The strain along [001] under uniaxial stress at which MgZn3O4 (Pm) reaches a target transverse strain

We look for the strain along [001] under uniaxial stress at which the transverse strain of MgZn3O4 (Pm) reaches 0.510 % within 0.050 %, and answer this with PBEsol calculations in VASP 6.6.1. Only the settings -1.5, -0.75, +0.75 and +1.5 % are open to calculation.

The first run, at -0.75 %, gives 0.272 %. The current result is too low. It is known that a crystal that is stretched in one direction usually shrinks across it. The search accordingly steps to -1.5 %, where the value becomes 0.544 %.

The value falls within the tolerance, and the search concludes here. By interpolation, we estimate that exactly 0.510 % lies at about -1.406 %.